Calculations with LDA in GPAW were used to find the pressure at which TiTaN2 (P-6m2) has a lattice parameter a of 2.8913 Å, within 0.0010 Å. Only the settings 0, 2, 4 and 8 GPa can be computed.

The first run, at 4 GPa, gave 2.9026 Å. So far the result is too high. It is known that pressure usually shortens the lattice parameters. The search therefore moves to 8 GPa. There the value is 2.8920 Å. This meets the tolerance. In total, the search required two runs.